The task is to find, among 11 crystals of space group P6_3/mmc, one whose density equals 10.143 g/cm³ within 0.200 g/cm³. Each candidate is calculated in turn with the unnamed plane-wave code at the PBE level. The mean atomic mass of each candidate is already known and is listed below.

| candidate | mean atomic mass (u) |
|---|---|
| Ti4Ta | 74.5 |
| Rh2O | 73.9 |
| Ru2SiGe3 | 74.7 |
| VRhBr2 | 78.4 |
| CsH | 67.0 |
| TiAs3 | 68.2 |
| GaO | 42.9 |
| Ti4AlC3 | 31.8 |
| BaZr2 | 106.6 |
| ZnBi3 | 173.1 |
| V2AlC | 35.2 |

Earlier results for crystals of space group P6_3/mmc show that a higher mean atomic mass mostly goes with a higher density. This is used to guide the choice of candidates. The search is begun with Ti4AlC3, for which 4.358 g/cm³ is obtained. As the value lies below the target, BaZr2 is selected, having a higher mean atomic mass of 106.6 u. It gives 6.013 g/cm³. Since the result is too low, a higher mean atomic mass is required. The candidate ZnBi3 (173.1 u) gives 10.016 g/cm³. This crystal is accordingly taken as the one that was looked for, and no further crystals are examined.